### Searching over the biaxial strain in the (010) plane for a wanted mean nearest-neighbour distance of SiGe (Pmma)

The task is to find the biaxial strain in the (010) plane at which SiGe (Pmma) has a mean nearest-neighbour distance of 2.397 Å. A deviation of 0.002 Å is allowed. Each run uses PBE in CP2K. The calculations can be done only at -3, -2, -1 and 0 %.

The first run is at −3 %. It gives 2.373 Å. So far the result is too low. Since stretching a crystal usually moves its atoms apart, we move to −2 %. The result is 2.384 Å. A linear estimate from the last two runs points to about −0.8 %. We take the nearest setting, −1 %. The result is 2.396 Å. The tolerance is met. The search took three runs in total.